# Adjustment of share of Se replaced by Te to reach a set formation energy for Ta3CrSe8 (single layer)

The aim was to find the share of Se replaced by Te at which the formation energy of Ta3CrSe8 (single layer) reached -0.20 eV/atom, within 0.02 eV/atom. This was determined by calculations with LDA in the unnamed code. The runs were restricted to the following settings: 0, 37.5, 50, 87.5 and 100 %.

The first run, at 37.5 %, gave -0.50 eV/atom. The result was too low, and by itself it could not show the direction to take. A run at 0 % followed and gave -0.67 eV/atom. With the change in the wrong direction, the search went to the other side, to 50 %. The result was -0.43 eV/atom. A linear estimate from the last two runs gave about 98 %, and the calculation was therefore made at 100 %, the nearest setting, yielding -0.21 eV/atom. The result lay within the tolerance around the target of -0.20 eV/atom, so no further run was made.